In this example we ask which of 9 crystals of the CsCl type has an electronic permittivity of 5.07, within 0.10. The electronic permittivity is calculated for one candidate at a time, using PBE in Quantum ESPRESSO 7.5. We start from earlier calculations, which provide the minimum direct gap of each candidate. The following table summarizes them.

| candidate | minimum direct gap (eV) |
|---|---|
| CsI | 3.8 |
| TlCl | 2.2 |
| KI | 3.6 |
| CsBr | 4.3 |
| CsCl | 5.0 |
| CsH | 2.8 |
| RbF | 5.9 |
| RbCl | 4.9 |
| CsAu | 1.8 |

For crystals of the CsCl type, earlier results suggest a simple rule: where the minimum direct gap is larger, the electronic permittivity is mostly lower. We let this rule guide the search. For the first run we choose CsI, and obtain 3.20. We are below the target, so we look for a smaller minimum direct gap. The choice falls on CsAu, with 1.8 eV, which gives 5.01. This crystal meets the target within the tolerance, which concludes the search.